### Selection from crystals of space group I-42d for a given mean nearest-neighbour distance

12 crystals of space group I-42d are candidates. Target mean nearest-neighbour distance: 2.4985 Å, within 0.0400 Å. Each is calculated in turn with AM05 in SIESTA 5.4.2.

Candidates and their known mean atomic mass:

| candidate | mean atomic mass (u) |
|---|---|
| InSn3 | 118 |
| GeSn3 | 107 |
| CdSiAs2 | 73 |
| GeSnN2 | 55 |
| CuAsSe2 | 74 |
| InCuO2 | 53 |
| ZnCl2 | 45 |
| GeSnAs2 | 85 |
| GeSnP2 | 63 |
| AgInTe2 | 119 |
| Sn3Bi | 141 |
| AlCuS2 | 39 |

Among crystals of space group I-42d, a higher mean atomic mass has mostly gone with a larger mean nearest-neighbour distance in earlier results. The choice follows this.

First candidate: InSn3, mean nearest-neighbour distance 3.0265 Å.

The result is too high, so GeSnP2 follows, its mean atomic mass lower at 63 u. Result 2.4674 Å.

This crystal meets the target of 2.4985 Å within tolerance. Search ends.